### How we set the density of Li2CN2 (I4/mmm) by changing the pressure

What we set out to find was the pressure that brought the density of Li2CN2 (I4/mmm) to 1.617 g/cm³ within 0.010 g/cm³, using rSCAN calculations in GPAW 26.7.0. Only the settings 0, 3, 6 and 9 GPa are admissible for the calculations.

We opened with a run at 0 GPa. It returned 1.526 g/cm³. At this point the value was too low. We knew that pressure raises the density, so we moved to 3 GPa, which gave 1.612 g/cm³. That fell inside the tolerance, and we were done after two runs.